# Setting the biaxial strain in the (001) plane to reach a chosen volume per atom in Si2GeO6 (C2)

We want to find the biaxial strain in the (001) plane at which the volume per atom of Si2GeO6 (C2) reaches 13.02 Å³, within 0.04 Å³. We answer this with calculations using rigid-ion Morse in LAMMPS. The runs are limited to -3, -2, -1 and 0 %.

The first result, at -1 %, is 13.49 Å³. The result was too high, so the setting had to change. From physics, stretching a crystal usually gives it more volume. This points to -2 %, which gave 13.25 Å³.

A linear estimate from the last two runs gives about -3.0 %. The closest setting we have is -3 %. The run there gives 13.01 Å³. This result is within the tolerance. The search took three runs in total.

Every run from the steps above appears in the table below, with the first run at the top.

```json
[
  {"strain (%)": -1, "volume per atom (Å³)": 13.49},
  {"strain (%)": -2, "volume per atom (Å³)": 13.25},
  {"strain (%)": -3, "volume per atom (Å³)": 13.01}
]
```